This memo describes a search for the strain along [110] under uniaxial stress at which Zr10CrSb5 (I422) has a volume per atom of 21.187 Å³, with a tolerance of 0.010 Å³. The calculations use PET-OMAD-S in UPET. Calculations are available only at the following settings: -1, 0, +1 and +2 %.

At 0 %, the initial run gives 21.007 Å³. With the result too low, the next setting is chosen on the side indicated by physics: stretching a crystal usually gives it more volume. The run at +1 % returns 21.092 Å³.

A linear estimate from the last two runs places the target near +2.1 %. The run is therefore made at +2 %, the closest available setting, and gives 21.181 Å³. The result is close enough to the target, and the search stops after three runs.

The following table records all runs described above, in chronological order.

| strain (%) | volume per atom (Å³) |
|---|---|
| 0 | 21.007 |
| 1 | 21.092 |
| 2 | 21.181 |